## Searching crystals of two elements for a wanted band gap

Among 10 crystals of two elements, we look for one whose band gap comes to 12.6 eV, with a tolerance of 0.4 eV. We compute the band gap candidate by candidate, using mTASK in VASP 6.6.1. We first relax all structures with r2SCAN+D3(BJ) and then carry out the calculations on them. We already know the mean atomic mass of all candidates, as the following table shows.

| candidate | structure | mean atomic mass (u) |
|---|---|---|
| HfSe2 | CdI2 type | 112.1 |
| GeF4 | C2/c | 29.7 |
| MoSe2 | P6_3/mmc | 84.6 |
| SiF4 | C2/c | 20.8 |
| Se2C | Pnma | 56.7 |
| MoTe2 | P2_1/m | 117.0 |
| HgS | Pnma | 116.3 |
| SnF4 | C2/c | 38.9 |
| NiO2 | P6_3mc | 30.2 |
| NiSe2 | P6_3mc | 72.2 |

Earlier results show a trend for crystals of two elements. When their mean atomic mass is higher, their band gap is mostly smaller, so I let this guide the choice. For the first candidate, GeF4, we obtain 8.8 eV. Since the last value is too low, the next candidate is SiF4, with a lower mean atomic mass of 20.8 u. We obtain 12.6 eV. The result falls within the tolerance, so this is the crystal the search is after.